### Dependence of the volume per atom of Co7Ni (Pmm2) on the biaxial strain in the (001) plane and choice of a working point

Target: a volume per atom of 10.782 Å³ for Co7Ni (Pmm2), within 0.020 Å³, reached by adjusting the biaxial strain in the (001) plane. Method: PET-OMat-S, in UPET. Within this protocol, a run can be made at each of -1.5, -0.75, 0, +0.75 and +1.5 %, and at no setting outside this list.

At +0.75 %, the starting point, the calculation gives 10.898 Å³. The value so far is too high. Since stretching a crystal usually gives it more volume, the next run moves to 0 %, which gives 10.790 Å³. The result lies close enough to the target of 10.782 Å³, and the search stops after two runs.